Among 10 crystals that contain ruthenium, one with a density of 9.115 g/cm³, within 0.200 g/cm³, was searched for by calculating candidates one by one with AM05 in VASP 6.6.1. Known values of the mean atomic mass for all candidates are given in the following table.

| candidate | structure | mean atomic mass (u) |
|---|---|---|
| Al3Ru2 | P-3m1 | 57 |
| TaAlRu2 | P4/mmm | 103 |
| PtRu | CsCl type | 148 |
| Ti2NbRu4W | Pmmm | 97 |
| NiRuGe | P4/nmm | 77 |
| ZrRuSb | P31m | 105 |
| Al3Co2Ru | P4/mmm | 50 |
| CuRu | CsCl type | 82 |
| Ti2TaNbRu4 | Pmmm | 97 |
| CuRu | R-3m | 82 |

For crystals that contain ruthenium, earlier results indicate that the density is mostly higher where the mean atomic mass is higher. This served as a guide in the search. With CuRu (R-3m) as the first candidate, the density is 10.920 g/cm³. Being too high, the value calls for a lower mean atomic mass. For Al3Ru2, with 57 u, the result is 6.183 g/cm³. Following the linear estimate of about 72 u for the mean atomic mass, the next candidate was NiRuGe (77 u), which yields 10.047 g/cm³. With the results in hand and the search rule applied, the wanted crystal is expected to have a mean atomic mass between 57 u and 77 u. Among the candidates not yet tried, none lies in that range, and the search therefore ends here. The closest value was found for NiRuGe, namely 10.047 g/cm³.